**Finding the biaxial strain in the (010) plane that gives ZrWBi2O8 (C2) a chosen mean nearest-neighbour distance**

This search looks for the biaxial strain in the (010) plane that gives ZrWBi2O8 (C2) a mean nearest-neighbour distance of 2.0163 Å ± 0.0010 Å. The runs are made with PBEsol in VASP 6.6.1. The available settings are limited to -2.4, -1.2, 0, +1.2 and +2.4 %.

The search starts at 0 %. The result is 2.0039 Å. So far the value is too low. It is known that stretching a crystal usually moves its atoms apart. This points to +2.4 % as the next setting. The result is 2.0165 Å.

The result is close enough to the target. No further runs are needed. Interpolated between the runs, the setting for exactly 2.0163 Å is about +2.36 %.